### Finding the biaxial strain in the (010) plane that gives Ga2SiO5 (Pnnm) the wanted minimum direct gap

This memo records a search for the biaxial strain in the (010) plane at which Ga2SiO5 (Pnnm) reaches a minimum direct gap of 3.108 eV, give or take 0.008 eV. All runs use PBE in Quantum ESPRESSO 7.5. For this check, calculations are possible at -0.5, 0, +0.5 and +1 % only, and I cannot add intermediate settings.

The first run, at 0 %, gives 3.218 eV. The result lies above the target. To see which way the value moves, I made a second run at +0.5 %. It comes out at 3.162 eV. A linear estimate from the last two points puts the target near +0.98 %. I ran the closest setting, +1 %, and got 3.106 eV. This value is acceptable, and I stopped the search.